### Which biaxial strain in the (001) plane gives LaAs (rock salt) the density we want?

At which biaxial strain in the (001) plane does the density of LaAs (rock salt) reach 6.549 g/cm³, within 0.020 g/cm³? I answer this with PBEsol calculations in GPAW. You can choose among -3, -2, -1 and 0 %, since these are the settings at which runs can be done.

The first calculation is at -2 %. It gives 6.441 g/cm³.

The current result is too low. I use the fact that stretching a crystal usually lowers its density to choose the side, and run -3 %. The result is 6.557 g/cm³.

Close enough: the search finishes here, after two runs in total.